Which strain along [001] under uniaxial stress gives NaHO (P2_1/m) a transverse strain of 0.199 %, within 0.020 %? Runs with PBE in VASP settle the question. Calculations are available only at the following settings: -1.6, -0.8, +0.8 and +1.6 %.

The first run, at +0.8 %, gives -0.077 %. Because a crystal that is stretched in one direction usually shrinks across it and the value so far is too low, -0.8 % is the setting to try next. It gives 0.097 %. By a linear estimate, the target lies at about -1.74 %. The next run uses the nearest available setting, -1.6 %, and gives 0.195 %. This is within the tolerance, which ends the search after three runs.